What pressure brings Cs2AuPtO6 (Fm-3m) to the wanted change in volume per atom

At which pressure does the change in volume per atom of Cs2AuPtO6 (Fm-3m) reach -15.52 %, within 0.50 %? Calculations with PBE in VASP 6.6.1 answer this. The available settings are 5, 10, 15 and 20 GPa, and no other values can be run.

A first run is made at 15 GPa, and it gives -12.79 %. The value lies above the target, but from one run we cannot tell which way to move. A run at 10 GPa gives -9.86 %.

A linear estimate based on the last two runs gives about 19.7 GPa. Running at the nearest setting, 20 GPa, yields -15.20 %. That result is close enough to -15.52 %, and the search stops after three runs.